### Finding the share of Na replaced by Mg that gives Na (hcp) the right transverse speed of sound

At what share of Na replaced by Mg does Na (hcp) arrive at a transverse speed of sound of 1.837 km/s, give or take 0.080 km/s? The search below answers this with PET-OMAD-S calculations in UPET. Runs are available at 0, 16.7, 66.7, 83.3 and 100 % and at no other settings.

The search begins at 83.3 %, where the result is 3.091 km/s.

That is too high, but a single run does not reveal which way to go, so a second run follows at 66.7 %. It gives 2.607 km/s.

A linear estimate from the last two runs points to roughly 40 %, so the next run uses the nearest available setting, 16.7 %, and yields 1.853 km/s.

At 16.7 %, with 1.853 km/s, the target is reached after three runs.